Calculations with PET-OMAD-S in UPET, performed for one candidate at a time, were used to find which of 11 crystals of four elements has an elastic constant C33 of 332.88 GPa, within 20.00 GPa. The mean nearest-neighbour distance of each candidate, known from earlier calculations, is listed in the following table.

```
candidate   structure  mean nearest-neighbour distance (Å)
InCuAu2Sn        P3m1                                 2.70
KSr2AsI2        P-6m2                                 3.28
MgTiAl2N4       P-6m2                                 1.93
Ga3InAsP3        P3m1                                 2.39
ZrNb3Mo2N6       P3m1                                 2.20
Na2Zn2SiSe       P4mm                                 2.67
Zr2AlRh4Pb       R-3m                                 2.64
SrZn2AsP         P4mm                                 2.56
AlIn4SbAs4        I-4                                 2.57
GaInAs2N4        P3m1                                 2.01
TaWMoP3           P-6                                 2.46
```

Among crystals of four elements, a larger mean nearest-neighbour distance has mostly gone with a lower elastic constant C33 in earlier results. The search was guided by this relation.

With Zr2AlRh4Pb as the first candidate, the elastic constant C33 is 180.50 GPa.

Being too low, the value calls for a smaller mean nearest-neighbour distance. For Ga3InAsP3, with 2.39 Å, the result is 150.30 GPa.

This step, to Ga3InAsP3, went against the rule of thumb, indicating that the mean nearest-neighbour distance alone does not decide. The search was continued. Next, GaInAs2N4 was chosen for its smaller mean nearest-neighbour distance of 2.01 Å, since the previous value was too low. It yields 181.86 GPa.

With the value below the target, we turned to MgTiAl2N4, whose mean nearest-neighbour distance is smaller at 1.93 Å, giving 319.82 GPa.

The search among crystals stopped here, with the sought crystal identified after four runs.